**On the strain along [0001] under uniaxial stress required for a prescribed minimum direct gap of GaN (wurtzite)**

The target is a minimum direct gap of 2.013 eV for GaN (wurtzite), within 0.001 eV. The corresponding strain along [0001] under uniaxial stress is located by a sequence of PBE calculations in FLEUR MaX-R8.1. All values refer to crystal structures that had been relaxed with PBEsol in an earlier step. The set of settings at which runs are possible is limited to -2, -1, 0, +1 and +2 %.

Starting at 0 %, the calculation returns 1.957 eV. This is too low, and a single run does not show in which direction to move. A second run is therefore made at -1 %, giving 2.011 eV. The last step went in the right direction but not far enough. The next run, at -2 %, further along, gives 2.016 eV. The target, 2.013 eV, lies between the results for -2 % and -1 %, which are neighbouring settings, but neither result is within the tolerance. The closest is -1 %, with 2.011 eV. A linear interpolation between the two results reaches the target at about -1.4 %.

A complete record of the runs described above, in the order in which they were made, is given in the following table.

| strain (%) | minimum direct gap (eV) |
|---|---|
| 0 | 1.957 |
| -1 | 2.011 |
| -2 | 2.016 |